Adjusting biaxial strain in the (11-20) plane to reach a set density for Ga2In5As3P4 (R3m)

This section looks for the biaxial strain in the (11-20) plane at which the density of Ga2In5As3P4 (R3m) is 4.576 g/cm³, within 0.010 g/cm³. All runs use PBE in CP2K 2026.2. The accessible settings are limited to 0, +1, +2 and +3 %, and no intermediate values can be run.

At 0 %, the first run gives 4.770 g/cm³. It is known that stretching a crystal usually lowers its density. With the current value too high, the search moves to +1 %, and the run returns 4.707 g/cm³. From a linear estimate through the last two runs, the target lies near +3.1 %. The run at +3 %, the closest available, gives 4.576 g/cm³. After three runs, the search ends at +3 %, where the result of 4.576 g/cm³ meets the target of 4.576 g/cm³.